Goal: a volume per atom of 12.60 Å³ (tolerance 0.03 Å³) for ScMnNi2P2 (Pmn2_1), by adjusting the biaxial strain in the (001) plane. Method: PBEsol in VASP. In this setup, runs are possible only at 0, +1, +2 and +3 %.

Starting point: 0 %, result 12.42 Å³. So far the result is too low. It is known that stretching a crystal usually gives it more volume. On that basis I continued with +2 %, which gave 12.75 Å³.

From a straight line through the last two runs I expected the target near +1.1 %. The run at +1 %, the nearest setting, gave 12.58 Å³. The result lies within the tolerance of the target, so no further runs are needed.